The question is at which biaxial strain in the (110) plane the mean nearest-neighbour distance of Ba2ZrTiO6 (Fm-3m) reaches 2.1533 Å, within 0.0020 Å. I answered it with calculations using PBEsol in VASP 6.6.1. The available runs are at -1.6, -0.8, 0, +0.8 and +1.6 %, and computing at any other setting was not possible.

First try: 0 %, which gives 2.1699 Å. Given that stretching a crystal usually moves its atoms apart and that the result is too high, -0.8 % is next. That run returned 2.1577 Å.

That moved the right way but not far enough, so the next run is at -1.6 %, further on. It gives 2.1455 Å. No setting hits the target. The target of 2.1533 Å lies between the results for -1.6 % and -0.8 %, two neighbouring settings, but neither is within tolerance. The closest is -0.8 % at 2.1577 Å, and a straight line between the two results reaches the target at about -1.09 %.